## Volume per atom of Ru4Si3Ge (R3) as a function of strain along [0001] under uniaxial stress

For Ru4Si3Ge (R3), the volume per atom is to be brought to 13.493 Å³, within 0.020 Å³, by choice of strain along [0001] under uniaxial stress. Each run is a calculation with r2SCAN in GPAW. The calculations are restricted to the settings -2.4, -1.2, 0, +1.2 and +2.4 %.

The search begins at 0 %, where the value is 13.407 Å³. With the value too low, the next setting is chosen on the side indicated by physics: stretching a crystal usually gives it more volume. This gives +2.4 %, with the result 13.581 Å³.

Fitting a straight line to the last two runs gives roughly +1.2 %. The closest setting is +1.2 %, where the value is 13.494 Å³. The result lies within the tolerance, and the search stops here, after three runs.

All runs are summarised below, in the order of execution.

```json
[
  {"strain (%)": 0, "volume per atom (Å³)": 13.407},
  {"strain (%)": 2.4, "volume per atom (Å³)": 13.581},
  {"strain (%)": 1.2, "volume per atom (Å³)": 13.494}
]
```